The aim is to find the biaxial strain in the (11-20) plane that brings the mean nearest-neighbour distance of Cd2Hg2SeS3 (P3m1) to 2.521 Å, within 0.001 Å. We answer this with LDA in CP2K 2026.2. The available settings are limited to -1.5, -1, -0.5 and 0 %.

At 0 %, the first calculation yields 2.532 Å. The current value is too high. Since stretching a crystal usually moves its atoms apart, the next run uses -0.5 % and gives 2.528 Å.

From a straight line through the two most recent runs, the target lies at roughly -1.38 %. At -1.5 %, the closest available setting, we find 2.521 Å. This value is within the tolerance, which ends the search.